### Matching a target minimum optical phonon frequency within crystals that contain cadmium

Candidates from 10 crystals that contain cadmium are calculated one by one with MACE-MPA-0+D3(BJ) in MACE until one has a minimum optical phonon frequency of 18.7 cm⁻¹ within 1.0 cm⁻¹.

Each candidate's mean atomic mass, already known, is listed in the table.

```
candidate          mean atomic mass (u)
Sc2Zn2CdO6 (R3m)                   39.0
Cd3TeSe2 (P3m1)                   103.8
Cd3S3O10 (P2_1)                    37.1
CdHg4S5 (I-4m2)                   107.5
CdGe2SnO7 (C2)                     44.4
ZnCdGeO4 (Pmma)                    44.9
Sc4ZnCdO8 (F-43m)                  34.7
Zn4CdTeSe4 (Imm2)                  81.7
Cd3Te3O10 (P2_1)                   55.0
MgZnCdO3 (P3m1)                    41.7
```

The choice uses the trend found earlier for crystals that contain cadmium: a higher mean atomic mass mostly comes with a lower minimum optical phonon frequency. The search begins with MgZnCdO3, with a minimum optical phonon frequency of 50.0 cm⁻¹. Too high. The next candidate has a higher mean atomic mass: Zn4CdTeSe4, at 81.7 u, gives 24.7 cm⁻¹. This is too high, so a crystal with a higher mean atomic mass follows: Cd3TeSe2 (103.8 u), which gives 25.5 cm⁻¹. Contrary to the rule of thumb, the result moved away from the target with Cd3TeSe2. Factors other than the mean atomic mass play a role, and we go on. Since the result is too high, we turn to a higher mean atomic mass and take CdHg4S5 (107.5 u). It gives 18.9 cm⁻¹. This crystal matches the target of 18.7 cm⁻¹ within tolerance and is the one sought, found after four runs.